We vary the pressure for ZnHgS2 (P3m1). The goal is a minimum optical phonon frequency of 78.1 cm⁻¹, within 0.4 cm⁻¹. The calculations use Stillinger-Weber in LAMMPS. The runs are limited to 0, 1, 2 and 3 GPa.

We begin with 0 GPa. This gives 74.6 cm⁻¹. The first run sits at one end of the available settings. Its value is too low. Settings on one side remain to be tried. Next comes 2 GPa, with a result of 80.8 cm⁻¹. The last two runs give a linear estimate of about 1.1 GPa. The nearest available setting is 1 GPa. There we get 78.0 cm⁻¹. The value lies within the tolerance. We stop after three runs.

All runs just described are gathered in the table below. Read it from top to bottom to follow the order of the work.

```
pressure (GPa),min. optical phonon at Γ (cm⁻¹)
0,74.6
2,80.8
1,78.0
```